## Finding the strain along [0001] under uniaxial stress that gives Zn2TeSe (P3m1) a chosen volume per atom

Calculations with Stillinger-Weber in LAMMPS are used to find the strain along [0001] under uniaxial stress at which Zn2TeSe (P3m1) has a volume per atom of 25.159 Å³. A deviation of up to 0.020 Å³ is accepted. Only -3.6, -2.4, -1.2 and 0 % are possible as settings for the runs.

At 0 %, the first value is 25.599 Å³.

So far the result is too high. It is known that stretching a crystal usually gives it more volume. This points to −1.2 % as the next setting, which gives 25.440 Å³.

A straight line through the last two runs reaches the target at about −3.3 %. The nearest available setting is −3.6 %, which gives 25.148 Å³.

That meets the target within the tolerance, so the search finishes with three runs.